A search through crystals that contain gallium for a given band gap

There are 9 crystals that contain gallium to choose from. We look for one with a band gap of 0.299 eV, within 0.070 eV. The band gap is calculated with DD-PBE0 in VASP, one candidate at a time. The structures used here come from an earlier relaxation with r2SCAN.

For all candidates, the mean atomic mass is known in advance. It is listed below.

```
candidate,structure,mean atomic mass (u)
GaAlSb2,Pmn2_1,85.06
Al4GaAs5,I-4,55.23
GaSb,zinc blende,95.74
Al2GaAs3,I-4m2,58.08
Ga2TeSe2,I4_1md,85.00
Al2Ga2SbAs3,Amm2,67.49
GaP,zinc blende,50.35
Al4GaP5,I-4,33.25
GaAlP2,Pmn2_1,39.66
```

Among crystals that contain gallium, a higher mean atomic mass mostly goes with a smaller band gap. This is known from earlier results. It guides the choice of candidates.

1. The first calculation is for GaP. It gives 2.147 eV.
2. This is too high. So we pick a crystal with a higher mean atomic mass: GaSb, with 95.74 u. It gives 0.341 eV.

The tolerance is met. We have found the crystal we were looking for.